Search over biaxial strain in the (001) plane for Sr2ZrO4 (I4/mmm): the minimum direct gap should come to 3.604 eV within 0.020 eV. Calculations: BLYP, SIESTA. Calculations can be done at -4.5, -3, -1.5 and 0 % only.

Initial setting −1.5 % gives 3.464 eV. This is too low, but one point gives no direction. Trying −4.5 %, which gives 3.744 eV. Drawing a straight line through the last two results gives about −3.0 %. −3 % is the nearest setting and yields 3.600 eV. This meets the target within the tolerance, and no further runs are needed.